# The biaxial strain in the (001) plane at which Ti2TaNbSi8 (Pm) attains a chosen density

For Ti2TaNbSi8 (Pm), we searched for the biaxial strain in the (001) plane that brings the density to 5.567 g/cm³, allowing a deviation of 0.007 g/cm³, using r2SCAN as implemented in VASP. Runs are available at 0, +0.5, +1 and +1.5 % and at no other settings.

Beginning at +1 %, we find 5.581 g/cm³. The value so far is too high. Since stretching a crystal usually lowers its density, the next run moved to +1.5 %, which gave 5.544 g/cm³. None of the settings gives a result within the tolerance. The target, 5.567 g/cm³, falls between the results for +1 % and +1.5 %, which sit next to each other in the list. Of these, +1 % comes closer, with 5.581 g/cm³, while a straight-line estimate between the two gives about +1.19 %.